# Mean nearest-neighbour distance of La2NiSiS6 (P4/mmm) as a function of pressure

The question is which pressure gives La2NiSiS6 (P4/mmm) a mean nearest-neighbour distance of 2.388 Å, allowing 0.005 Å. It is settled by r2SCAN calculations in the unnamed code. The data cover the settings 0, 5, 10 and 15 GPa and no others.

A first calculation at 0 GPa returns 2.451 Å. The value so far is too high. Since pressure usually brings the atoms closer together, the next setting is 10 GPa, on the side this points to. It gives 2.385 Å. With that, the result lies within the tolerance, and the search stops after two runs. Interpolation between the runs places an exact 2.388 Å at roughly 9.55 GPa.